# Tuning the volume per atom of Ti2N (I4_1/amd) by biaxial strain in the (100) plane

It is to be determined at which biaxial strain in the (100) plane the volume per atom of Ti2N (I4_1/amd) reaches 11.832 Å³, within 0.030 Å³. This is answered by calculations with PBEsol in the unnamed code. Only the settings -3, -2, -1 and 0 % are available for runs.

At -1 %, a value of 12.150 Å³ is obtained in the first run. So far the result is too high. It is known that stretching a crystal usually gives it more volume. The search is therefore moved to -2 %, and 11.981 Å³ is obtained.

The last two runs are joined by a straight line, which meets the target at roughly -2.9 %. A run at -3 %, the nearest available setting, yields 11.825 Å³. With this result inside the tolerance, the search is complete after three runs.